**Ta5NbN6 (Cm): finding the pressure that gives a wanted lattice parameter a**

The question is which pressure gives Ta5NbN6 (Cm) a lattice parameter a of 10.350 Å, within 0.010 Å. It was answered by calculations with r2SCAN in VASP. Bear in mind that we can only look at 0, 5, 10 and 20 GPa, since those are the settings for which runs can be done here.

The first run, at 10 GPa, gives 10.322 Å.

The value so far is too low. Since pressure usually shortens the lattice parameters, the next setting to try is 0 GPa, which gives 10.429 Å.

The target lies between the results at 0 GPa and 10 GPa, so the next run is at 5 GPa, between the two. It gives 10.373 Å.

Neither 5 GPa nor 10 GPa gives a result within the tolerance, although these two neighbours enclose the target of 10.350 Å. A straight line between their results reaches the target near 7.3 GPa. The best available setting is 5 GPa, which gives 10.373 Å.